At what strain along [11-20] under uniaxial stress does the minimum optical phonon frequency of GeTe (R3m) reach 101 cm⁻¹, within 1 cm⁻¹? Calculations with PET-MAD-S 1.6 in UPET were used to find out. Calculations are available only at the following settings: 0, +0.5, +1 and +1.5 %.

A first calculation at 0 % yields 112 cm⁻¹. The first run sat at one end of the available settings and its value came out too high. That leaves only the settings on one side, so the next run uses +0.5 %, which gives 109 cm⁻¹. A straight line through the last two runs reaches the target at about +1.83 %. The nearest available setting is +1.5 %, which gives 101 cm⁻¹. This is within the tolerance of the target, so the search stops here after three runs.